Searching crystals that contain sulfur for a target effective electron mass

Goal: find among 13 crystals that contain sulfur one with an effective electron mass of 0.37 mₑ within 0.01 mₑ. Candidates are calculated one after another using PBE in Quantum ESPRESSO 7.5.

The following table gives the band gap of each candidate. All values come from earlier calculations.

\begin{tabular}{lr}
\hline
candidate & band gap (eV) \\
\hline
MgZn2TeS2 (Imm2) & 1.1 \\
Cd5TeSe2S2 (I-4m2) & 0.4 \\
Mn2ZnCdS4 (Pm) & 0.5 \\
Zn4CdTe2S3 (R3m) & 0.3 \\
ZnGa4HgS8 (C2) & 1.6 \\
AlGaS3 (R3c) & 1.4 \\
MgZn2CdTeS3 (Pmm2) & 0.6 \\
VCu3Se3S (R3m) & 0.8 \\
Zn3CdSe2S2 (P3m1) & 0.7 \\
Zn7Se5S2 (R3m) & 1.2 \\
Zn6Te4SeS (C222) & 1.0 \\
Mg4Te3S (P-4m2) & 2.1 \\
BeS (zinc blende) & 3.1 \\
\hline
\end{tabular}

Guide for this search: among crystals that contain sulfur, those with a larger band gap mostly have a larger effective electron mass. This comes from earlier results.

MgZn2CdTeS3 is calculated first. It gives 0.14 mₑ.

The result is below the target. Zn6Te4SeS has a larger band gap (1.0 eV) and is tried next. It gives 0.09 mₑ.

The rule of thumb fails for Zn6Te4SeS. Other factors besides the band gap matter. The search continues. Since the result lies below the target, we turn to a crystal with a larger band gap, namely ZnGa4HgS8 at 1.6 eV. It gives 0.21 mₑ.

The two latest results on a straight line point to a band gap near 2.4 eV. Of the remaining crystals, Mg4Te3S is closest, with 2.1 eV. It gives 0.21 mₑ.

The value is too low, so the search moves to a larger band gap. BeS has 3.1 eV, and its result is 0.37 mₑ.

This is the crystal the search was for. The search ends.